Which of 15 crystals of space group C2 that contain carbon has a Young's modulus of 128 GPa, within 10 GPa? The Young's modulus is calculated with PET-OMat-S in UPET 0.3.1, one candidate at a time. The table below lists the mean nearest-neighbour distance of every candidate, taken from earlier calculations.

```
candidate   mean nearest-neighbour distance (Å)
Hf2Nb4C5                                  2.180
Ta2Nb4CN2                                 2.175
Hf2Nb4B2C3                                2.213
Ta4Nb2CN2                                 2.169
Si3Pb2C5                                  1.974
Hf2Nb4B3C2                                2.234
Fe3Ni3C2                                  1.894
Ni5PdC2                                   1.902
Hf2Nb4B4C                                 2.255
Fe5NiC2                                   1.902
MgZn3C4N8                                 1.428
Ta3Nb3C4N2                                2.127
Mg3ZnC4N8                                 1.435
Ta3Nb3C2N4                                2.106
Ta3Nb3C5N                                 2.134
```

Earlier results for crystals of space group C2 that contain carbon show that those with a larger mean nearest-neighbour distance mostly have a higher Young's modulus. This guides the choice of candidates.

For Hf2Nb4C5, the first candidate, the Young's modulus comes out at 368 GPa. Since the value is above the target, the next candidate has a smaller mean nearest-neighbour distance: Mg3ZnC4N8 at 1.435 Å, giving 48 GPa. Since the value is below the target, the next candidate has a larger mean nearest-neighbour distance: Fe3Ni3C2 at 1.894 Å, giving 216 GPa. With three runs completed, the results and the guiding rule narrow the mean nearest-neighbour distance of the wanted crystal to the range from 1.435 Å to 1.894 Å. The candidate list contains no untried crystal in this range, so the search ends here. The nearest result was 48 GPa, for Mg3ZnC4N8.